**Finding the share of Be replaced by Hf that gives Be (hcp) the wanted volume per atom**

At which share of Be replaced by Hf does the volume per atom of Be (hcp) come to 18.271 Å³, within 0.700 Å³? We answer this with calculations using PET-OMAD-S in UPET 0.3.1. The settings available for the runs were 0, 12.5, 50, 75 and 100 %, and no others.

Our first run is at 100 %, and it comes out at 21.715 Å³.

Our first run used the outermost setting there is, and the value it gave is too high. That leaves just one side to explore, so we move on to 75 %, which yields 18.366 Å³. The result is within the tolerance, so the search is complete after two runs in total.